At what strain along [001] under uniaxial stress does the band gap of Zn3Te2Se (I-4m2) come to 1.026 eV, give or take 0.006 eV? This search answers the question with PBEsol calculations run in the unnamed plane-wave code. Runs are available at -1.2, 0, +1.2 and +2.4 % and at no other settings.

A first calculation at +1.2 % returns 0.985 eV.

Since the result is below the target and one run gives no direction, we add a run at -1.2 %, which yields 1.064 eV.

Fitting a straight line through the last two runs, we expect the target near 0.0 %. The closest setting available is 0 %, and there the result is 1.026 eV.

That is within the tolerance, and the search stops here, after three runs in total.